Here we look for a crystal with a transverse speed of sound of 5.60 km/s, within 0.10 km/s, among 9 crystals of space group P-4m2 that contain phosphorus. One candidate at a time is calculated with GFN1-xTB using tblite.

Before we start, let's look at the volume per atom of each candidate, as found in earlier calculations.

```
candidate,volume per atom (Å³)
AlIn3P4,25.074
Al3AsP2,21.455
GaInAsP,24.530
In3AsP2,27.036
Al4AsP3,21.451
B2AsP,12.533
AlB3P4,14.135
AlIn5P6,25.589
B2PN,8.867
```

What do earlier results for crystals of space group P-4m2 that contain phosphorus tell us? Mostly, a larger volume per atom goes together with a lower transverse speed of sound, and we will let this guide the choice.

1. The first candidate is B2PN, and its transverse speed of sound comes out as 7.82 km/s.
2. That is too high, so next is a crystal with a larger volume per atom: B2AsP, at 12.533 Å³. It gives 5.58 km/s.

This is the crystal we were looking for, so the search is finished.